Calculations with MACE-MPA-0, performed in MACE for one candidate at a time, are used to find which of 10 crystals that contain oxygen has a density of 4.3 g/cm³ to within 0.1 g/cm³.

For all candidates, the mean atomic mass is available in advance, as shown below.

```
candidate,structure,mean atomic mass (u)
ScAl3Ga4O12,P1,29.84
AlGaB2O6,R-3,21.43
HfSnO4,P2_1/m,60.20
Y4HfTi2SnO14,C2/m,44.21
LaAl3O6,P3m1,31.59
SrLaCuO4,Cmmm,50.58
CsGaSeO,Pmm2,74.40
Ba2CrReO6,Fm-3m,60.89
LaLuAl2O6,Imm2,46.38
BaSrHf2O6,Cmmm,67.79
```

For crystals that contain oxygen, earlier results indicate that the density is mostly higher where the mean atomic mass is higher. This trend is used to choose the next candidate.

LaLuAl2O6 is calculated first. Its density is 7.2 g/cm³. As the result exceeds the target, the next candidate should have a lower mean atomic mass. AlGaB2O6, at 21.43 u, is chosen and yields 4.1 g/cm³. As the result falls short of the target, the next candidate should have a higher mean atomic mass. LaAl3O6, at 31.59 u, is chosen and yields 4.3 g/cm³. Accordingly, this is the crystal sought, and the search is concluded.